# Dependence of the maximum atomic spin moment of Fe4Ge7Sn (Amm2) on biaxial strain in the (100) plane

For Fe4Ge7Sn (Amm2), we seek the biaxial strain in the (100) plane at which the maximum atomic spin moment comes to 1.58 μB within 0.01 μB, using LDA calculations in CP2K. The crystal structures had been relaxed beforehand with PBEsol. Calculations are available only at -2, -1, 0, +1 and +2 %, so the answer must be chosen from these settings.

The first run, at 0 %, gives 1.46 μB. The value is too low so far, and the direction of change is not yet known, so +1 % is tried next. The result is 1.52 μB.

The last two points, joined by a straight line, meet the target at roughly +2.0 %. The closest available setting is +2 %, with a result of 1.58 μB. The result is within the tolerance, which ends the search after three runs.